In this example we had 11 crystals of space group P3m1 that contain phosphorus and wanted to find one with a lattice thermal conductivity at 300 K of 17.3 W/(m K), within 2.0 W/(m K). We calculated the lattice thermal conductivity at 300 K with r2SCAN in the unnamed code, one candidate at a time.

Before starting, we collected the known mean atomic mass of each candidate in a table.

```
candidate	mean atomic mass (u)
AlGa5As2P4	54.11
In3SbAsP	95.35
Ga6SbP5	57.91
AlGaSbP	62.36
Al6SbP5	36.54
AlGa3P4	45.01
In6Sb2AsP3	91.69
GaB2P3	30.71
Al6As5P	47.29
Ga6Sb2AsP3	69.14
In6SbP5	80.46
```

We used a trend seen in earlier results for crystals of space group P3m1 that contain phosphorus: those with a higher mean atomic mass mostly had a lower lattice thermal conductivity at 300 K. This guided which candidate we picked. As the first candidate we took AlGa5As2P4. The result was 27.6 W/(m K). The last value was too high, so we looked for a higher mean atomic mass. With 62.36 u, AlGaSbP fit, and it gave 32.4 W/(m K). The result for AlGaSbP moved away from the target, against the rule of thumb. So the mean atomic mass was not all that mattered. We continued the search. Since the value was too high, the next candidate needed a higher mean atomic mass. We took In6SbP5 (80.46 u), which gave 17.1 W/(m K). That was close enough, and we had found the crystal we were after.